Finding a suitable lattice parameter c among crystals with the rutile structure

The question was which of 12 crystals with the rutile structure would reach a lattice parameter c of 4.13 Å, to within 0.05 Å. To answer it, the lattice parameter c was calculated for one candidate after another with r2SCAN, using the unnamed code.

Before the search began, the mean atomic mass of each candidate was known. It is given below.

<table>
<tr><th>candidate</th><th>mean atomic mass (u)</th></tr>
<tr><td>CeO2</td><td>57.37</td></tr>
<tr><td>TiO2</td><td>26.62</td></tr>
<tr><td>WO2</td><td>71.95</td></tr>
<tr><td>Si2N</td><td>23.39</td></tr>
<tr><td>IrSe2</td><td>116.72</td></tr>
<tr><td>Ti2N</td><td>36.58</td></tr>
<tr><td>VO2</td><td>27.65</td></tr>
<tr><td>SrCl2</td><td>52.84</td></tr>
<tr><td>IrS2</td><td>85.45</td></tr>
<tr><td>GeO2</td><td>34.88</td></tr>
<tr><td>GeTe2</td><td>109.28</td></tr>
<tr><td>TiSe2</td><td>68.60</td></tr>
</table>

Since earlier results for crystals with the rutile structure mostly paired a higher mean atomic mass with a larger lattice parameter c, this was used to decide which candidate to try.

The first candidate was CeO2, with a calculated lattice parameter c of 3.62 Å. The value was too low. The next candidate therefore had a higher mean atomic mass: IrS2, with 85.45 u, which gave 3.69 Å. To bring the value up, a candidate with a higher mean atomic mass was needed. The choice was GeTe2, at 109.28 u, and its result was 4.16 Å. The result was within the tolerance, so this crystal was the one looked for.